At which shear strain between [010] and [001] does the band gap of AlGa5As4P2 (Pmm2) reach 1.13 eV, within 0.04 eV? Calculations with SCAN in GPAW answer this. Runs can only be done at 0, +1.8, +3.6 and +5.4 %. Nothing in between is available.

A first run at 0 % gives a value of 1.44 eV. With the first run at an extreme setting giving too high a value, there was only one way to go, and +3.6 % was run next, giving 1.23 eV.

A straight line through the two latest runs crosses the target at about +5.3 %. The run at +5.4 %, nearest to this, gives 1.05 eV. The target lies between the results for +3.6 % and +5.4 %, two neighbouring settings, but neither result is within the tolerance. The closest is +5.4 %, with 1.05 eV. A straight line between the two results reaches 1.13 eV at about +4.6 %.

The table lists all runs described above, in the order in which they were made.

| strain (%) | band gap (eV) |
|---|---|
| 0 | 1.44 |
| 3.6 | 1.23 |
| 5.4 | 1.05 |